The search concerns which of 10 crystals that contain oxygen has a maximum zone-centre phonon frequency without LO shift of 791 cm⁻¹ to within 20 cm⁻¹. Candidates are evaluated one by one using MACE-MPA-0 in MACE.

Below, the candidates are given with the mean nearest-neighbour distance known from earlier calculations.

| candidate | mean nearest-neighbour distance (Å) |
|---|---|
| HgGeH2O4 (Pmc2_1) | 1.441 |
| Lu3GeN3O2 (Fmm2) | 2.008 |
| SrCaSb4O12 (P-31m) | 2.073 |
| Li2ZrMoO6 (R3) | 1.969 |
| Sr5Se4O (I4/mmm) | 2.881 |
| LaWO4 (Cmmm) | 2.064 |
| Ba2NbAlO6 (Fm-3m) | 2.163 |
| Ba2SiGeO6 (Fm-3m) | 2.079 |
| Hf2SnO6 (C222) | 1.945 |
| LaYIn2O6 (P3m1) | 2.290 |

Candidates are selected on the basis that, for crystals that contain oxygen, earlier results mostly link a larger mean nearest-neighbour distance with a lower maximum zone-centre phonon frequency without LO shift. SrCaSb4O12 is calculated first and gives 642 cm⁻¹. Since this result is too low, a crystal with a smaller mean nearest-neighbour distance is selected next: Lu3GeN3O2, with 2.008 Å, which gives 890 cm⁻¹. A larger mean nearest-neighbour distance is sought next because the value is too high, and LaWO4, with a mean nearest-neighbour distance of 2.064 Å, gives 781 cm⁻¹. This result is within the tolerance, so this crystal was identified as the one sought.